## Picking out a crystal of wanted elastic constant C11 from crystals of space group P3m1 that contain carbon

We search 11 crystals of space group P3m1 that contain carbon for one with an elastic constant C11 of 521.9 GPa, within 10.0 GPa, computing candidates one by one with PET-OMat-S in UPET.

Earlier calculations give the formation energy of each candidate, listed below.

| candidate | formation energy (eV/atom) |
|---|---|
| ZrNb5CN5 | -1.06 |
| TiTaC | -0.64 |
| Si14GeC | 0.14 |
| Hf3Nb3CN5 | -1.30 |
| TiNbC | -0.57 |
| NbMoCN | -0.40 |
| Cr4MoAs4C | 0.01 |
| TaNbVC3 | -0.52 |
| TaNbCrMoC2 | -0.30 |
| TiVC | -0.57 |
| Zr3Al2W3C4 | -0.45 |

The choice is guided by earlier results for crystals of space group P3m1 that contain carbon: where the formation energy is higher, the elastic constant C11 is mostly lower. First up is Cr4MoAs4C: 247.8 GPa. Too low. Moving to a lower formation energy, we try ZrNb5CN5 (-1.06 eV/atom) and get 512.8 GPa. This crystal is the one sought, so the search ends after two runs.